Which of 15 crystals that contain tantalum has a refractive index of 2.14, within 0.02? To find out, I calculated the refractive index of the candidates one at a time with r2SCAN+D3(BJ)-ATM in the unnamed code.

The table below lists the band gap of each candidate, as known from earlier calculations.

```
candidate                  band gap (eV)
Ba2LaTaO6 (R-3)                     4.22
Ba3TaNbO8 (R3m)                     5.29
K2TaNbO6 (Fm-3m)                    2.26
Ba2TaAlO6 (Fm-3m)                   4.15
CsTaO3 (cubic perovskite)           2.27
Sr2TaAlO6 (Fm-3m)                   4.19
Ca2ScTaO6 (Fm-3m)                   3.75
BaCaScTaO6 (F-43m)                  3.69
Ba3Ta2O8 (R-3m)                     5.25
TaCu3S4 (P-43m)                     2.09
Ba2ScTaO6 (Fm-3m)                   3.64
LiTa2AgO6 (R3)                      2.77
Y2TaNbO8 (C2)                       4.16
KTaO3 (cubic perovskite)            2.64
LiTaO3 (R3c)                        4.39
```

Earlier results for crystals that contain tantalum show that those with a larger band gap mostly have a lower refractive index. I used this to guide the choice of candidates. For Ca2ScTaO6, the first candidate, the result was 2.07. To bring the value up, the next crystal needed a smaller band gap. I took Ba2ScTaO6, with 3.64 eV, and the result was 2.13. The search can stop here, as this crystal matches the target value, 2.14.